### Selecting one of the crystals that contain selenium by its effective electron mass

Target: an effective electron mass of 0.562 mₑ ± 0.020 mₑ. Candidates: 14 crystals that contain selenium. Method: LDA, GPAW, one candidate per run. The structures used here come from an earlier relaxation carried out with r2SCAN+D3(BJ).

The table below lists the minimum direct gap of each candidate, taken from earlier calculations.

| candidate | structure | minimum direct gap (eV) |
|---|---|---|
| Ga3InSe4 | P3m1 | 0.5 |
| GaInSe2 | P-3m1 | 0.3 |
| GeSe2 | Ibam | 0.8 |
| Pt2SnSe3S3 | P3m1 | 0.8 |
| In4Se3S | C2/m | 0.3 |
| Sn2Se3S | P-3m1 | 0.9 |
| Sn5Se7S3 | P3m1 | 0.8 |
| GaSe | P6_3mc | 0.7 |
| Sn3Se4S2 | P3m1 | 0.9 |
| Bi2SeO5 | Aem2 | 2.9 |
| HfSeS | P2/m | 0.6 |
| Hf3Se5S | R3 | 1.2 |
| WSeS | P-6m2 | 0.9 |
| HfPtSe2S2 | Pm | 0.6 |

Among crystals that contain selenium, earlier calculations indicate that a larger minimum direct gap usually goes with a larger effective electron mass, and the search is guided accordingly.

1. GaSe is calculated first, giving an effective electron mass of 0.101 mₑ.
2. The result falls short of the target. The next candidate therefore has a larger minimum direct gap: Bi2SeO5 (2.9 eV), which gives 0.574 mₑ.

That identifies the crystal in question, and the search stops here.